Which of 14 crystals that contain magnesium has a formation energy of -2.32 eV/atom, within 0.10 eV/atom? We calculate the formation energy one candidate at a time with WC in SIESTA 5.4.2. The following table collects the mean nearest-neighbour distance of the candidates from earlier calculations.

```
candidate                  mean nearest-neighbour distance (Å)
MgZn3O4 (Pm)                                             1.973
MgGeN2 (R3m)                                             1.894
MgZn2CdSe4 (P-42m)                                       2.516
Mg3CdF8 (C2/m)                                           2.023
Mg2SnO4 (spinel)                                         2.026
Mg3Hg2SeS4 (R3m)                                         2.514
Mg2ZrO4 (spinel)                                         2.017
Mg2Mn3O8 (C2/m)                                          1.903
MgZnCdTe3 (P3m1)                                         2.734
Mg2ZnCdO4 (R3m)                                          2.156
MgHgPb2As4 (I-4)                                         2.665
LiMgF3 (cubic perovskite)                                2.108
Mg3Sb2P4 (P-43m)                                         2.654
MgHgSi2S5O (P1)                                          2.176
```

The search relies on earlier results for crystals that contain magnesium, in which a larger mean nearest-neighbour distance mostly comes with a higher formation energy.

1. First we calculate Mg3Sb2P4 and obtain -0.06 eV/atom.
2. To bring the value down, we take Mg2SnO4, a crystal with a smaller mean nearest-neighbour distance of 2.026 Å. The result is -2.32 eV/atom.

This crystal meets the criterion, and the search closes.